Finding the pressure that gives BaSrZr2O6 (Imm2) a target lattice parameter a

Calculations with rigid-ion Morse in LAMMPS are used to find out at which pressure the lattice parameter a of BaSrZr2O6 (Imm2) equals 5.864 Å, to within 0.008 Å. Calculations are possible at 0, 4, 8 and 16 GPa. Settings in between these values are not covered.

The starting point is 0 GPa, and the result there is 5.905 Å. A result that is too high can be corrected with a known relation, namely that pressure usually shortens the lattice parameters. Following it, the search continues at 8 GPa, which gives 5.817 Å. The last two results define a straight line that reaches the target at about 3.7 GPa. Since the closest setting available is 4 GPa, the next run uses it and gives 5.859 Å. This result is within the tolerance, so the search ends here.